A band gap of 2.56 eV, within 0.10 eV, is sought among 10 crystals that contain aluminium. Candidates are calculated one after another with revPBE+D3(BJ) in CP2K.

The mean atomic mass is already available for each candidate. It is shown in the table.

```
candidate   structure  mean atomic mass (u)
AlGaIn2O6          R3                  42.2
AlSb         wurtzite                  74.4
AlGa2InS6          R3                  47.4
Al3SbPN          P3m1                  41.3
Al2BiP           R-3m                  73.5
AlInO3            R32                  38.0
AlGa2InSe6         R3                  75.5
Al2InP2N         P3m1                  40.8
AlSb        rock salt                  74.4
AlGa2InO6          R3                  37.7
```

Among crystals that contain aluminium, a higher mean atomic mass mostly goes with a smaller band gap, according to earlier results. The search made use of this.

First, AlGa2InS6 is tried. It gives a band gap of 1.15 eV. The result is too low. The next crystal, AlGa2InO6, has a lower mean atomic mass of 37.7 u. It yields 2.52 eV. This crystal is the one sought. The search needed two runs in total.